Calculations with HSE06@PBE in GPAW 26.7.0 locate the pressure that brings the band gap of SrCaHf2O6 (P4/mmm) to 5.67 eV, within 0.01 eV. Before these calculations, the structures were relaxed with PBEsol. The computed data cover only the settings 0, 2.5, 5 and 10 GPa.

At 0 GPa the result is 5.58 eV. The next run uses 2.5 GPa and gives 5.61 eV. It lies on the only remaining side, because the first run, at an extreme setting, was too low.

The last step went the right way but not far enough, so 10 GPa is next, giving 5.67 eV. As this lies within the tolerance, no further runs are needed. The search took three runs.